### A hunt through crystals that contain silicon for a target density

Among 9 crystals that contain silicon, we calculate the density of one candidate at a time with LDA in Quantum ESPRESSO 7.5, looking for one within 0.10 g/cm³ of 10.22 g/cm³.

Each candidate's mean atomic mass is known in advance, as the table shows:

```
candidate,structure,mean atomic mass (u)
TiNb2SiC4,P3m1,39
ZrCo6Si6,P6/mmm,47
HfSiC2,P3m1,58
Ir2SiGe,Heusler,121
WSiC2,P-4m2,59
Zr2HfTiSi4,Pmm2,65
SrAu2Si2,I4/mmm,108
SiGePb2O6,Cm,61
Ru4Si3Ge,R3,70
```

Previous results give us a rule of thumb for crystals that contain silicon. When their mean atomic mass is higher, their density is mostly higher too, and this guides the choice.

Our first calculation, for Ir2SiGe, gives 14.87 g/cm³. That is too high, so the next pick has a lower mean atomic mass: Ru4Si3Ge, at 70 u. It gives 8.98 g/cm³. The value lies below the target. A crystal with a higher mean atomic mass should help, so SrAu2Si2 (108 u) is next, giving 9.46 g/cm³. The trail ends here without a match. The pattern in the data points to a mean atomic mass somewhere between 108 u and 121 u, but no candidate that is still untested lies in that range. Of the crystals we did try, SrAu2Si2 came nearest, with 9.46 g/cm³.